The question here is which pressure gives Cd (hcp) a maximum zone-centre phonon frequency without LO shift of 114.6 cm⁻¹, within 2.0 cm⁻¹. I calculated it with PET-OMAD-S in UPET 0.3.1. The only settings available for runs are 0, 1.5, 3 and 4.5 GPa.

First run: 0 GPa, result 101.9 cm⁻¹.

Since the starting setting was already an extreme one and the result was too low, I could only move in one direction. The next run, with 1.5 GPa, gives 115.4 cm⁻¹.

The target of 114.6 cm⁻¹ is met within the tolerance, and the search stops.

If I interpolate between runs, the setting for exactly 114.6 cm⁻¹ is about 1.41 GPa.